**Crystals of three elements: locating a crystal by its maximum zone-centre phonon frequency without LO shift**

Target: maximum zone-centre phonon frequency without LO shift equal to 426 cm⁻¹ within 20 cm⁻¹, among 9 crystals of three elements. Method PBEsol, code unnamed, one candidate per run.

Each candidate already has a calculated volume per atom from earlier work. These are the values:

```
candidate          volume per atom (Å³)
TaMoC2 (P-6)                       11.3
HfNbSi2 (Immm)                     16.2
CuSbS2 (Pnma)                      20.0
TiMoN2 (P6_3/mmc)                   9.6
ThRu3Si2 (P6/mmm)                  16.1
Zr4C3O (R-3m)                      12.6
VMoN2 (P-6m2)                       9.1
YMgGe (P6_3/mmc)                   21.0
Si3GeO8 (Immm)                      8.2
```

Earlier results for crystals of three elements show that those with a larger volume per atom mostly have a lower maximum zone-centre phonon frequency without LO shift. That guides the choice here.

TiMoN2 first: 625 cm⁻¹.

That is above target. Next is Zr4C3O, with a larger volume per atom of 12.6 Å³. Result: 632 cm⁻¹.

Contrary to the rule of thumb, Zr4C3O lands further from the target, so more than volume per atom matters. Since the value is too high, a larger volume per atom is needed. HfNbSi2, with 16.2 Å³, gives 364 cm⁻¹.

From a straight-line estimate the target should lie at a volume per atom of about 15.4 Å³. Next is ThRu3Si2 (16.1 Å³), giving 439 cm⁻¹.

That is close enough to 426 cm⁻¹ to be within the tolerance, so this crystal is the one sought.